The task is to find the biaxial strain in the (100) plane at which TaNbSb2O10 (Pm) has an in-plane stress of -3.366 GPa, within 0.600 GPa. The calculations use PBEsol in VASP. The available settings are limited to -1.5, -0.75, +0.75 and +1.5 %.

The search begins at -1.5 %, which gives -5.710 GPa. So far the value is too low. It is known that more stretching needs more tensile stress. This points to -0.75 % as the next setting. The result is -2.976 GPa. This matches the target of -3.366 GPa within the tolerance. The search stops here.